Crystals of space group I-4: selection by band gap

Which of 12 crystals of space group I-4 has a band gap of 1.795 eV within 0.100 eV? Candidates calculated in turn with PBEsol using VASP 6.6.1.

From earlier calculations, formation energy is already available for each candidate:

```
candidate,formation energy (eV/atom)
AlGaHgS4,-0.7091
MgGaInTe4,-0.4359
AlAgSiSe4,-0.5102
NaGa2AgSe4,-0.5993
Ge5SnPb4,0.2363
ZnCdPb2As4,0.0465
CaMgAlAgS4,-1.2032
In2CdTe4,-0.3185
Li2AlGaSe4,-0.9711
BaCaW2O8,-2.6690
LiGa2AgTe4,-0.4031
CuAgHgSiTe4,-0.0756
```

Earlier results for crystals of space group I-4 show that a higher formation energy mostly goes with a smaller band gap. This guides the choice of candidates here.

First candidate: BaCaW2O8. Band gap: 4.153 eV. Above target, so higher formation energy next: Li2AlGaSe4, formation energy -0.9711 eV/atom, gives 2.499 eV. A line through the last two points gives formation energy near -0.2484 eV/atom. In2CdTe4, at -0.3185 eV/atom, is nearest. Result 0.781 eV. Linear estimate: formation energy about -0.7037 eV/atom. Closest remaining candidate AlGaHgS4 (-0.7091 eV/atom): 1.790 eV. That meets the target of 1.795 eV, so this crystal is the one looked for. Stopped after four runs.